The goal is a formation energy of −0.8476 eV/atom, within 0.0900 eV/atom. We test 11 crystals that contain hafnium one by one, using PBE in Quantum ESPRESSO. The table lists the mean nearest-neighbour distance of each candidate, taken from earlier calculations.

| candidate | structure | mean nearest-neighbour distance (Å) |
|---|---|---|
| Zr2Hf2CN3 | R-3m | 2.275 |
| KLiHfN2 | P-4m2 | 2.252 |
| Sr2HfRuO6 | I4/m | 2.136 |
| La2HfTiO7 | Imma | 2.105 |
| BaSrHfTiO6 | F-43m | 2.178 |
| HfMo2N3 | C2/m | 2.189 |
| ZrHf3N4 | I4/mmm | 2.264 |
| ZrHfSi2 | Pmc2_1 | 2.601 |
| HfZn2SiO6 | R3 | 1.891 |
| HfSiO4 | I4_1/a | 1.746 |
| Mg2HfTiO6 | Fm-3m | 2.111 |

Earlier results for crystals that contain hafnium show that a larger mean nearest-neighbour distance mostly goes with a higher formation energy. This guides the choice.

We start with BaSrHfTiO6. It gives −3.2280 eV/atom. Since the value is too low, we try Zr2Hf2CN3. Its mean nearest-neighbour distance of 2.275 Å is larger. The result is −1.5673 eV/atom. Since this is too low, a crystal with a larger mean nearest-neighbour distance is taken next: ZrHfSi2, with a mean nearest-neighbour distance of 2.601 Å, which gives −0.8763 eV/atom. It meets the target within the tolerance. The search ends after three runs.